Here we search for the thickness of a film with (10-10) faces that brings the band gap of ZnSe (wurtzite) to 2.473 eV within 0.040 eV, using HSE06@PBE in GPAW 26.7.0. Before these calculations, the structures had been relaxed with PBE, which is not the method used for the values here. Keep in mind that runs are possible only at 3.5, 7, 10.5 and 14 Å.

Our first calculation is at 10.5 Å. It gives 2.575 eV.

Too high. With only one point we do not yet know which way to move, so we run at 3.5 Å and get 3.192 eV.

The last step went the wrong way, so we turn to 14 Å, on the other side. This gives 2.474 eV.

That is within the tolerance, and the search ends here.